Among 15 crystals that contain lead, we seek one whose band gap is 3.0 eV, to within 0.1 eV. Each candidate is calculated in turn with HSE06@PBE, using GPAW. The structures on which these results rest had been relaxed with LDA beforehand.

The table below gives the mean atomic mass of every candidate, which is known beforehand.

```
candidate           mean atomic mass (u)
ZrHfPb2O6 (P4/mmm)                  78.0
CsPb2Cl5 (I4/mcm)                   90.6
TaPb2BiO6 (I4/m)                    90.0
CaZr2PbO6 (Pmm2)                    52.6
Sr2ZrPbO6 (P4/mmm)                  57.0
TaInPb2O6 (P4/mmm)                  80.6
Cd3PbSe4 (Cm)                      107.5
CsPbI3 (Pnma)                      144.2
Mg4PbSe5 (Imm2)                     69.9
Zr2SnPbO6 (Pmm2)                    60.4
BaZr2PbO6 (Cmmm)                    62.3
PbSnS2 (P2_1/c)                     97.5
CsPb2I5 (I4/mcm)                   147.7
SrZr2PbO6 (Pmm2)                    57.3
MgPbTeSe (P3m1)                    109.5
```

For crystals that contain lead, earlier results indicate that the band gap is mostly smaller where the mean atomic mass is higher. The choice of candidate is guided accordingly.

1. Starting with CaZr2PbO6, we obtain 4.7 eV.
2. The value lies above the target, which points to a crystal with a higher mean atomic mass. For PbSnS2, with 97.5 u, the result is 1.4 eV.
3. Joining the last two results by a straight line, we expect the target at a mean atomic mass of roughly 75.7 u. Among the candidates left, ZrHfPb2O6 (78.0 u) is nearest, and its result is 3.5 eV.
4. A straight line through the last two results puts the target at a mean atomic mass of about 82.6 u. Of the remaining candidates, TaInPb2O6 comes nearest (80.6 u), and it gives 3.0 eV.

This crystal is therefore the one sought, and the search ends here.